Strain along [100] under uniaxial stress as a route to a target volume per atom in Al2Co3GeO8 (Imm2)

Task: find the strain along [100] under uniaxial stress that gives Al2Co3GeO8 (Imm2) a volume per atom of 9.75 Å³, within 0.01 Å³. The answer comes from rigid-ion Morse calculations done in LAMMPS. A run can be set up at -2.25, -1.5, -0.75 and 0 %, but not at any other setting.

The search starts at -0.75 %. The result is 9.79 Å³.

The current result is too high, and stretching a crystal usually gives it more volume. The search therefore continues with -1.5 %, which gives 9.76 Å³. This is within the tolerance, and the search ends after two runs.